### The band gap of crystals that contain tungsten: locating a target value

This example searches among 9 crystals that contain tungsten. The goal is a band gap of 2.2 eV, within 0.1 eV. Each run calculates one candidate with HSE03 in VASP. The structures used here come from an earlier relaxation with r2SCAN+D3(BJ). The table lists the known mean atomic mass of each candidate.

| candidate | structure | mean atomic mass (u) |
|---|---|---|
| WSnSeS3 | P3m1 | 80 |
| W2TeS3 | Pmc2_1 | 99 |
| WSeS | P3m1 | 98 |
| WMo3S8 | Imm2 | 61 |
| W2Mo2TeSe7 | Pm | 103 |
| Ta2W2TeSe7 | Pm | 117 |
| Nb2W2TeSe7 | Pm | 103 |
| Cu2WS4 | I-42m | 63 |
| W4TeSe4S3 | P3m1 | 106 |

What do earlier results tell us? For crystals that contain tungsten, the band gap is mostly smaller when the mean atomic mass is higher. We pick candidates with this in mind. First we calculate W2Mo2TeSe7. This gives 1.2 eV. The value falls short of the target. Next is Cu2WS4, with a lower mean atomic mass, namely 63 u. The calculation gives 2.1 eV. So this is the crystal we wanted. The search took two runs.